The search looks among 13 crystals that contain oxygen for one with a volume per atom of 33.16 Å³, within 0.50 Å³. Candidates are calculated one by one with PBE in VASP. The candidates and their known mean atomic masses are:

| candidate | mean atomic mass (u) |
|---|---|
| SrSn2O3 (I4/mmm) | 62 |
| Al6O (P3m1) | 25 |
| SmO3 (P6/mmm) | 50 |
| Sb2Te4O (P4/mmm) | 110 |
| SrO (WC type) | 52 |
| Al2O3 (Immm) | 20 |
| BaZr2O3 (Immm) | 61 |
| MgSnO2 (R-3m) | 44 |
| BaHf2O5 (F-43m) | 72 |
| SmO (CsCl type) | 83 |
| Na2Al2O (I4/mmm) | 23 |
| B3O (I4/mmm) | 12 |
| NaTa3O2 (P6/mmm) | 100 |

Earlier data on crystals that contain oxygen show that the volume per atom is mostly larger where the mean atomic mass is higher. This holds for crystals that contain oxygen and directs the search.

Na2Al2O comes first and gives a volume per atom of 18.18 Å³. This is too low, so a crystal with a higher mean atomic mass is next: NaTa3O2, at 100 u. It gives 14.85 Å³. NaTa3O2 goes against the rule of thumb and moves away from the target. Other factors than the mean atomic mass play a part, and the search goes on. With the value too low, the next candidate is Sb2Te4O, with a higher mean atomic mass (110 u). It yields 33.50 Å³. The crystal matches the target of 33.16 Å³. The search ends after three runs.